At which biaxial strain in the (0001) plane does the mean nearest-neighbour distance of CdGeP2 (R3m) reach 2.356 Å, within 0.002 Å? We answer this with PBEsol calculations in VASP 6.6.1. Runs are restricted to -3, -1.5, 0, +1.5 and +3 %, and no other settings can be requested.

We start at 0 % and obtain 2.362 Å. So far the result is too high. It is known that stretching a crystal usually moves its atoms apart, so −1.5 % is the next setting to try. It gives 2.351 Å. The closest result is 2.351 Å for −1.5 %, which is still outside the tolerance. Its neighbour setting gives a result on the other side of 2.356 Å, so the target lies between −1.5 % and 0 %. A straight line through both results crosses the target at about −0.8 %.